We ask at which biaxial strain in the (001) plane the minimum direct gap of InHF2 (P4/mmm) reaches 2.514 eV within 0.010 eV, and answer this with PBE calculations in FLEUR. All crystal structures are relaxed beforehand with PBEsol. We compute this quantity only at -2.4, -1.6, -0.8 and 0 %.

Starting at 0 %, we obtain a value of 2.329 eV. Because the first run sits at an extreme setting and its value falls short of the target, every remaining candidate lies on one side. The next run uses -1.6 % and yields 2.510 eV. The result meets the tolerance, and no further runs are needed.